Among 11 sheets that contain zirconium, we look for one with an energy above the bulk of 0.45 J/m², to within 0.01 J/m². Each candidate is calculated in turn with rVV10, using the unnamed code. From earlier calculations we already know the mean nearest-neighbour distance of every candidate. They are collected here.

| candidate | form | mean nearest-neighbour distance (Å) |
|---|---|---|
| ZrHfV2Se8 | 2 layers | 2.591 |
| ZrHfTeS3 | single layer | 2.626 |
| ZrHf2Se4S2 | 2 layers | 2.629 |
| Zr2TiTe6 | single layer | 2.869 |
| Zr2Te3Se | 2 layers | 2.845 |
| ZrSnS4 | 2 layers | 2.589 |
| Zr2TiWTe8 | single layer | 2.832 |
| ZrTaSn2Se8 | single layer | 2.690 |
| ZrHfTe2Se2 | single layer | 2.778 |
| ZrS3 | 2 layers | 2.368 |
| ZrTiP2Cl2 | 3 layers | 2.508 |

Earlier results for sheets that contain zirconium show that those with a larger mean nearest-neighbour distance mostly have a higher energy above the bulk, and this guides the choice. The search begins with ZrHfTeS3, whose energy above the bulk turns out to be 0.35 J/m². That is too low, so we turn to a crystal with a larger mean nearest-neighbour distance: Zr2TiTe6, whose mean nearest-neighbour distance is 2.869 Å. It gives 0.45 J/m². This crystal satisfies the requirement, and we can stop after two runs.